# Adjusting biaxial strain in the (0001) plane to reach a chosen volume per atom in BiTe (P-3m1)

Using UPET 0.3.1 with PET-MAD-S 1.6+D3(BJ), the search determines the biaxial strain in the (0001) plane at which the volume per atom of BiTe (P-3m1) equals 34.955 Å³, within a tolerance of 0.030 Å³. Calculations are limited to a fixed set of settings, namely -1.6, -0.8, 0, +0.8 and +1.6 %.

A first calculation at 0 % yields 34.804 Å³.

The latest result is too low. The next setting is taken from the side indicated by the fact that stretching a crystal usually gives it more volume, so the search proceeds to +1.6 %, where the value is 35.113 Å³.

From the last two points, a linear estimate places the target at roughly +0.78 %. The run at +0.8 %, the closest setting on offer, returns 34.974 Å³.

This meets the target within the allowed tolerance, and the search ends with three runs in total.